Tuning the change in volume per atom of VW2Si6 (Immm) by pressure

To find the pressure at which the change in volume per atom of VW2Si6 (Immm) comes to -5.5 % within 0.3 %, we ran r2SCAN calculations in VASP 6.6.1. Runs were only possible at 4, 8, 12 and 16 GPa.

The search began at 8 GPa. The result was -3.4 %. Because the value was too high and one run gave no direction, we made a second run at 12 GPa. It came out at -4.9 %.

The last step went the right way but not far enough, so the next run was at 16 GPa, further on. It gave -6.2 %. The search ended without a match. The target of -5.5 % lay between the results for 12 GPa and 16 GPa, which are adjacent settings, yet both missed the tolerance. 12 GPa came closest at -4.9 %. Linear interpolation put the target at about 13.8 GPa.